# Worked exercise: searching films with (110) faces that contain silicon for a given ionisation energy

Our target is an ionisation energy of 4.774 eV, with a tolerance of 0.100 eV. The candidates are 9 films with (110) faces that contain silicon. We compute their ionisation energies one by one with r2SCAN in VASP. The crystal structures were relaxed beforehand with PBE. Before starting, we collect the band gap of each candidate. These results come from earlier calculations and appear in the table below.

<table>
<tr><th>candidate</th><th>crystal structure</th><th>film</th><th>band gap (eV)</th></tr>
<tr><td>CdSiAs2(110)</td><td>I-42d</td><td>6.3 Å</td><td>0.64</td></tr>
<tr><td>HfSiO4(110)</td><td>I4_1/amd</td><td>4.7 Å</td><td>4.44</td></tr>
<tr><td>SiO2(110)</td><td>I-4</td><td>12.5 Å</td><td>4.26</td></tr>
<tr><td>K2SiHF5(110)</td><td>–</td><td>12 Å, H at the surface</td><td>5.65</td></tr>
<tr><td>SiS2(110)</td><td>–</td><td>10 Å, S at the surface</td><td>2.77</td></tr>
<tr><td>SiGe(110)</td><td>zinc blende</td><td>9.9 Å, H-capped</td><td>1.35</td></tr>
<tr><td>Si4SeO7(110)</td><td>–</td><td>12 Å, Se at the surface</td><td>3.13</td></tr>
<tr><td>Si(110)</td><td>diamond</td><td>17.4 Å, H-capped</td><td>1.08</td></tr>
<tr><td>GeSiC2(110)</td><td>I-42d</td><td>11.1 Å, H-capped</td><td>2.38</td></tr>
</table>

Earlier results give us a guide for films with (110) faces that contain silicon. The band gap and the ionisation energy mostly rise together in them. So a larger band gap points to a higher ionisation energy.

A first calculation for GeSiC2(110) yields an ionisation energy of 4.970 eV.

We are above the target. We therefore move to a smaller band gap. The candidate SiGe(110) has 1.35 eV and gives 4.697 eV.

That completes the search. The answer is SiGe(110), at 4.697 eV, after two runs.